## Reaching a target density in TaMo3TeS7 (Cm) through the biaxial strain in the (100) plane

The task is to find the biaxial strain in the (100) plane that gives TaMo3TeS7 (Cm) a density of 6.13 g/cm³ within 0.01 g/cm³. Each run is a vdW-DF-cx calculation in SIESTA 5.4.2. The set of possible settings is fixed: -1.5, -1, -0.5 and 0 %.

A first calculation at 0 % returns 5.99 g/cm³. So far the value is too low. The next setting follows from the fact that stretching a crystal usually lowers its density, which points to −1 %. Its result is 6.09 g/cm³. A straight line through the last two runs reaches the target at about −1.40 %. The nearest available setting is −1.5 %, which gives 6.13 g/cm³. That meets the target within the tolerance, and the search ends there.